We search 11 crystals that contain nitrogen for one with a band gap of 0.333 eV, give or take 0.060 eV, running rev-vdW-DF2 in CP2K for one candidate at a time. We take structures that were relaxed beforehand with r2SCAN, not with the method of these calculations.

We already have the mean atomic mass of each candidate, listed here:

```
candidate   structure  mean atomic mass (u)
TiTa2Nb3N6       P3m1                  64.4
Al5BN6           P3m1                  19.1
Ti3NbMoN5        I4mm                  40.2
YSc2AlN4         C2/m                  32.7
In6Sb5N          P31m                 109.3
Sc3BN4         P2_1/m                  25.2
Hf3C2N          P-3m1                  95.6
YAlN2            C2/m                  36.0
HfTiCN          I-4m2                  63.1
YInN2            C2/m                  57.9
YGaN2            C2/m                  46.7
```

Within crystals that contain nitrogen, earlier results show that a higher mean atomic mass mostly means a smaller band gap. The search relies on this rule for these crystals only.

We start with Sc3BN4 and get 0.571 eV. The result lies above the target. Next is YSc2AlN4, whose mean atomic mass is higher (32.7 u), and it yields 0.354 eV. This crystal is the one the search looks for, so it stops here.